The search covers 15 crystals that contain nitrogen. For each candidate, UPET 0.3.1 calculates the maximum zone-centre phonon frequency without LO shift with PET-OMAD-S+D3(BJ). The target is 3079.69 cm⁻¹, with a tolerance of 100.00 cm⁻¹.

Earlier calculations give the mean nearest-neighbour distance for every candidate. They are listed below.

```
candidate    structure  mean nearest-neighbour distance (Å)
Hf3Si3N8          Imm2                                1.862
GaB3P2N2          Pmm2                                1.605
YAl4N5            I4/m                                1.971
AlInBN3             Cm                                1.726
YSc2GaN4          Cmmm                                2.200
Y2Sc3InN6         C2/m                                2.239
Sc3Al3In2N8         Cm                                2.071
H3C4N              P-1                                1.165
Al2Ga3InN6          Cm                                1.922
H3C8N2O2          P2_1                                1.213
Al2GaInN4        P-42m                                1.934
Hf5GeN8             Pm                                1.986
GeSn2N4         P2_1/m                                1.915
Sc2AlInN4         P3m1                                2.009
ScB7N8              Cm                                1.474
```

In earlier results for crystals that contain nitrogen, the mean nearest-neighbour distance and the maximum zone-centre phonon frequency without LO shift mostly move in opposite directions. Candidates with a larger mean nearest-neighbour distance are therefore expected to have a lower maximum zone-centre phonon frequency without LO shift. This guides the choice.

Sc3Al3In2N8 is calculated first. It gives 696.61 cm⁻¹. The result lies below the target. The search moves to a smaller mean nearest-neighbour distance. The next candidate is H3C4N, with 1.165 Å. It yields 3108.56 cm⁻¹. This crystal meets the tolerance. The search among candidates is complete.